We looked for the biaxial strain in the (100) plane that brings the minimum direct gap of GaAlP2 (P-4m2) to 1.46 eV (tolerance 0.02 eV), calculating with LDA in PySCF 2.15.1. Before the calculations, the structures were relaxed using PBEsol. Calculations can only be run at the following settings: -2.4, -1.6, -0.8 and 0 %.

The first run, at -1.6 %, gives 1.29 eV. That is too low, and one run does not show which way to go, so we tried -0.8 % next, which gives 1.46 eV. Close enough to 1.46 eV, so the search is complete.